# Adjusting the biaxial strain in the (010) plane to give SiGeSn2O8 (Cmmm) a chosen band gap

Here I looked for the biaxial strain in the (010) plane that gives SiGeSn2O8 (Cmmm) a band gap of 1.547 eV, allowing a deviation of 0.020 eV. All runs used PBE in PySCF. Before these calculations, the structures were relaxed with PBEsol, which is a different method from the one used for the values here. Keep in mind that we can only run the calculations at -1.5, -1, -0.5 and 0 %, so the answer has to be one of those settings.

At 0 %, the starting point, the result is 1.283 eV.
Starting at an extreme setting has a useful consequence here: the value was too low, so every remaining candidate lies on the same side. The next run used −1 % and returned 1.540 eV.
That is close enough to 1.547 eV, so no further runs were needed.